Picking from crystals that contain zinc a crystal with the right band gap

To find a crystal with a band gap of 1.906 eV (within 0.080 eV) among 14 crystals that contain zinc, I ran LDA calculations in SIESTA, one candidate after another.

From earlier calculations, the formation energy of each candidate is as follows:

| candidate | structure | formation energy (eV/atom) |
|---|---|---|
| Zn2PbSe3 | Immm | −0.390 |
| MgZnSn4O10 | Amm2 | −2.080 |
| ZnSiSbAs | I2_12_12_1 | 0.036 |
| TiZnCu2Se2S2 | Fmm2 | −0.642 |
| MgZn2CdS4 | P3m1 | −0.976 |
| Zn5SeS4 | I-4m2 | −0.814 |
| ZnCdSe2 | P-4m2 | −0.535 |
| Zn2Cd2Te3Se | R3m | −0.310 |
| ZnPbSe2 | I4/mcm | −0.483 |
| MgZn3O4 | Amm2 | −2.036 |
| ZnCu3S4 | P-43m | −0.360 |
| Li2ZnGeSe2S2 | Fmm2 | −0.849 |
| Mg3ZnO4 | C2/c | −2.814 |
| ZnO | P4_2/mnm | −1.730 |

Earlier results for crystals that contain zinc show that those with a higher formation energy mostly have a smaller band gap, and I used that to guide the choice. The search began with Mg3ZnO4, giving 3.519 eV. Being above the target, this pointed towards a higher formation energy, so I took ZnO next, with a formation energy of −1.730 eV/atom, and got 1.048 eV. Fitting a straight line to the last two results gives a formation energy of −2.106 eV/atom or so for the target. Among the rest, MgZnSn4O10 is closest at −2.080 eV/atom, and its value came to 1.260 eV. I've come to the end of the search without finding a match. Going by the results so far and the rule we've been searching by, the crystal we want should have a formation energy between −2.814 eV/atom and −2.080 eV/atom, but none of the candidates I haven't yet tried falls in that range. Over three runs in all, the nearest I got was MgZnSn4O10, at 1.260 eV.